## Finding the share of Ge replaced by Si that gives MgGeN2 (Pna2_1) a chosen mean nearest-neighbour distance

For MgGeN2 (Pna2_1), a mean nearest-neighbour distance of 1.822 Å is targeted, with a tolerance of 0.004 Å. The share of Ge replaced by Si is varied, and each setting is calculated with PET-MAD-S 1.6 in UPET. Runs could be carried out at 0, 25, 50, 75 and 100 % and at no other setting.

The first run, at 50 %, gives 1.841 Å. The value exceeds the target. A second setting, 100 %, is tried to see how the result responds. It gives 1.823 Å. This value is within the tolerance. The search ends after two runs.